The question is which of 16 crystals that contain fluorine reaches a band gap of 4.934 eV, within 0.500 eV. I compute the candidates one by one with GLLB-SC in GPAW. I used structures that had been relaxed beforehand with r2SCAN.

I already have the mean atomic mass for every candidate, as listed here.

| candidate | structure | mean atomic mass (u) |
|---|---|---|
| ScOF | P2_1/c | 27 |
| KSrCO3F | P-6m2 | 29 |
| Mg3CdF8 | P2/m | 28 |
| BeF2 | P6_222 | 16 |
| NaBF4 | Cmcm | 18 |
| KCdF3 | cubic perovskite | 42 |
| Ba2CdSe2F2 | P-4m2 | 83 |
| YSeF | R-3m | 62 |
| SrF2 | P-62m | 42 |
| BiCl2F | P4/mmm | 75 |
| Rb2SiF6 | Fm-3m | 35 |
| Li3InF6 | Fm-3m | 25 |
| Mg3HgF8 | P2/m | 35 |
| SrBrF | P4/nmm | 62 |
| Y3CF5 | P-62m | 42 |
| CsPbF3 | cubic perovskite | 79 |

Among crystals that contain fluorine, those with a higher mean atomic mass have mostly shown a smaller band gap in earlier results. I relied on this when selecting candidates. I start with ScOF, whose band gap comes out at 7.716 eV. Too high, so next comes KCdF3 with a higher mean atomic mass of 42 u, giving 6.212 eV. Since the value is above the target, I choose YSeF, whose mean atomic mass is higher at 62 u. Its result is 4.851 eV. This crystal meets the target of 4.934 eV, which ends the search.